Matching a required mean nearest-neighbour distance within a set of crystals of four elements

Among 12 crystals of four elements, one with a mean nearest-neighbour distance of 2.66 Å (within 0.04 Å) is sought. Candidates are calculated one after the other with PBEsol in VASP.

The known values of mean atomic mass for all candidates are given in the following table.

```
candidate	structure	mean atomic mass (u)
Mn3FeNiPd3	Imm2	75
NiAgPdSn	Amm2	98
Mn2CuBiSe4	Cm	87
Li2VWO4	P-1	39
Hf2Si3PbN8	C2	54
Mg2CdGe3O6	Cm	40
Sc3Ga3In2N8	Pm	43
Zn4TeSe2S	P-42m	72
ScSnSe2I	I-4m2	90
Si2GeSnO8	I-4m2	31
GaH3NF3	Aem2	18
Zr2Hf2TiN5	Immm	66
```

Earlier results for crystals of four elements indicate that those with a higher mean atomic mass mostly have a larger mean nearest-neighbour distance, and the choice was guided by this. Starting with Sc3Ga3In2N8, a value of 2.01 Å is found. To bring the result up, Mn2CuBiSe4 was tried, having a higher mean atomic mass of 87 u. It gives 2.45 Å. The value is too low. A candidate with a higher mean atomic mass, NiAgPdSn at 98 u, was calculated next and yields 2.65 Å. For NiAgPdSn, 2.65 Å is obtained, close enough to 2.66 Å, so the search ends after three runs.